This search seeks the biaxial strain in its plane for which the film height of CdF2 (single layer) equals 1.91 Å within 0.01 Å. All runs are PET-OMat-S calculations in UPET. Only the settings 0, +1, +2 and +3 % are available for calculation.

The search starts at +3 %, which gives 1.87 Å.

A value that is too low at the end of the range leaves only one direction open. This was the case for the first run. The next run used +2 %. The calculation gave 1.91 Å.

The deviation from 1.91 Å is within the tolerance. In total, the search took two runs.